# Finding the pressure that gives TaPtSnS6 (P3m1) the wanted volume per atom

Question: at which pressure does TaPtSnS6 (P3m1) reach a volume per atom of 19.8 Å³, to within 0.1 Å³? The answer comes from rev-vdW-DF2 calculations run in VASP 6.6.1. We only have calculations at 0, 1, 2 and 3 GPa, so those are the settings to choose from.

The search begins at 0 GPa, with a result of 20.4 Å³. So far the result is too high. We know that pressure lowers the volume per atom, so the search moves to 2 GPa. That run gives 19.4 Å³.

The last two points, joined by a straight line, hit the target at about 1.2 GPa. At 1 GPa, the nearest setting on offer, the result is 19.8 Å³. It is within the tolerance, so the search is done after three runs.